Which biaxial strain in the (001) plane gives TaCd3 (Cu3Au type) a strain normal to the plane of 0.7 %, within 0.1 %? Runs with PBEsol in GPAW settle it. The available settings are -1, -0.5, +0.5 and +1 %, and no others can be run.

First run: +1 %, result -1.1 %.

The current value is too low. It is known that a crystal that is stretched in a plane usually gets thinner across it. This points to -0.5 %, and the run there gives 0.5 %.

Still short of the target after a step in the right direction. At -1 % the result is 1.0 %.

Neither neighbour is within the tolerance: -1 % and -0.5 % bracket 0.7 % but both miss. Closest: -0.5 %, at 0.5 %. A straight line between the two gives roughly -0.70 %.